Using VASP 6.6.1 with PBE, we search for the biaxial strain in the (110) plane at which the band gap of LiCdPO4 (I-4) comes to 3.085 eV within 0.005 eV. The choice is restricted to the settings -1.6, -0.8, 0, +0.8 and +1.6 %, since runs are possible at these values only.

A first calculation at 0 % yields 3.145 eV.

The value is above the target. One run alone cannot tell us the direction, so we try +0.8 % next and obtain 3.116 eV.

From a linear estimate based on the last two runs, the target lies at about +1.66 %. Running at +1.6 %, the nearest available setting, yields 3.083 eV.

This run meets the target. At +1.6 % we obtain 3.083 eV, and the search ends after three runs.